### Adjustment of strain along [111] under uniaxial stress to reach a prescribed phonon-limited hole mobility at 300 K for MgSe (rock salt)

The strain along [111] under uniaxial stress at which the phonon-limited hole mobility at 300 K of MgSe (rock salt) reaches 33.30 cm²/(V s) within 1.00 cm²/(V s) is sought. It is determined by r2SCAN calculations with VASP 6.6.1. Mobilities combine HSE06 bands (VASP) with GGA electron–phonon couplings (Quantum ESPRESSO). Runs are restricted to -3, -2, -1 and 0 %, and no other settings can be used.

Starting at 0 %, the result is 22.79 cm²/(V s).

With the end of the range already tried and found too low, the remaining settings all lay on one side. Of these, -1 % was chosen next. It gave 32.60 cm²/(V s). This result lies within the tolerance of the target value, so no further runs were made.